Which biaxial strain in the (001) plane gives Y2ZnPt (P4/mmm) a volume per atom of 22.004 Å³? The tolerance is 0.020 Å³. Runs with r2SCAN in the unnamed plane-wave code settle this. The permitted settings are -0.5, 0, +0.5 and +1 %. Runs at other settings are not possible.

Starting at +1 % gives a value of 22.112 Å³. It is known that stretching a crystal usually gives it more volume. The value reached so far is too high. The next run therefore uses 0 %. Its result is 21.883 Å³. A linear estimate from the last two runs puts the target near +0.53 %. The run is made at +0.5 %, the closest setting. The result is 21.997 Å³. This lies within the tolerance, and the search ends.